At which share of P replaced by N does the Debye temperature of InP (zinc blende) reach 297 K, within 2 K? Calculations with PBE in VASP should answer this. Keep in mind that runs are restricted to 0, 25, 50, 75 and 100 %.

We start at 50 % and get 310 K. The value is above the target. To see which way the setting acts, we try 75 % and get 333 K. A straight line through the last two runs reaches the target at about 36 %. The nearest available setting is 25 %, which gives 296 K. That is within the tolerance, so the search stops here.

For reference, the full set of runs in the order they were done:

| share replaced (%) | elastic Debye temperature (K) |
|---|---|
| 50 | 310 |
| 75 | 333 |
| 25 | 296 |